Matching a required density among crystals of space group P4/mmm that contain oxygen

Here the task is to find, among 11 crystals of space group P4/mmm that contain oxygen, a crystal with a density of 7.9 g/cm³, within 0.2 g/cm³. The density is calculated in SIESTA 5.4.2 with PBEsol, candidate by candidate.

Below, each candidate is listed with its mean atomic mass, which is already known.

```json
[
  {"candidate": "Mg2ZrTiO6", "mean atomic mass (u)": 28.37},
  {"candidate": "BaCo2Bi2O", "mean atomic mass (u)": 114.86},
  {"candidate": "Ba2HfPbO6", "mean atomic mass (u)": 75.63},
  {"candidate": "La2TiPbO6", "mean atomic mass (u)": 62.89},
  {"candidate": "TiSnPb2O6", "mean atomic mass (u)": 67.70},
  {"candidate": "Ca2TaAlO6", "mean atomic mass (u)": 38.41},
  {"candidate": "Sr2TiSnO6", "mean atomic mass (u)": 43.78},
  {"candidate": "Ba2ZnCuO4", "mean atomic mass (u)": 58.45},
  {"candidate": "MoS2O9", "mean atomic mass (u)": 25.34},
  {"candidate": "LiLaTa2O6", "mean atomic mass (u)": 60.37},
  {"candidate": "TaAlGe2O6", "mean atomic mass (u)": 44.92}
]
```

Earlier results for crystals of space group P4/mmm that contain oxygen show that those with a higher mean atomic mass mostly have a higher density. This relation guides the choice among the candidates.

1. Mg2ZrTiO6 is taken first, with a result of 3.8 g/cm³.
2. This is too low, so a crystal with a higher mean atomic mass comes next: Ba2HfPbO6, with a mean atomic mass of 75.63 u. It gives 8.3 g/cm³.
3. The last two results, joined by a straight line, point to a mean atomic mass of about 71.43 u. The next candidate is TiSnPb2O6, whose mean atomic mass of 67.70 u comes closest, and it gives 8.7 g/cm³.
4. Contrary to the rule of thumb, the result for TiSnPb2O6 moved away from the target. The mean atomic mass does not settle the matter, so further candidates follow. Since the value is too high, LiLaTa2O6 is chosen next for its lower mean atomic mass of 60.37 u. It yields 7.9 g/cm³.

The result agrees with 7.9 g/cm³ within the tolerance, which identifies this crystal as the one sought.